At which pressure does the lattice parameter b of Mg5ZnO6 (Cmmm) come to 12.5647 Å, within 0.0200 Å? We determine this with SevenNet-0 in SevenNet. Calculations are possible at 0, 4, 8 and 12 GPa and at no intermediate or further settings.

A first calculation at 0 GPa gives 12.8090 Å.
So far the result is too high, and pressure usually shortens the lattice parameters. The search therefore continues with 4 GPa and obtains 12.6951 Å.
A straight line through the last two runs reaches the target at about 8.6 GPa. The nearest available setting is 8 GPa, and it gives 12.5960 Å.
This moves toward the target without reaching it, so the next run lies further on, at 12 GPa. It gives 12.5099 Å.
The search ends without a match. Between 8 GPa and 12 GPa the results pass 12.5647 Å, but neither is close enough. The best of them is 8 GPa, which gives 12.5960 Å. Interpolating linearly between the two results gives roughly 9.5 GPa for the target.